To find the biaxial strain in the (0001) plane at which the mean nearest-neighbour distance of Zn3Cd2S5 (R3m) comes to 2.379 Å (within 0.001 Å), I ran PET-OMAD-S calculations in UPET 0.3.1. Keep in mind that calculations could only be done for 0, +1.2, +2.4 and +3.6 %.

I began at 0 % and got 2.357 Å. Given that stretching a crystal usually moves its atoms apart and that the result is too low, +1.2 % is next. That run returned 2.365 Å.

Linearly, the last two runs point to about +3.3 %. I used +3.6 %, the nearest setting, and got 2.379 Å. Close enough: the result is within tolerance, and three runs were needed in total.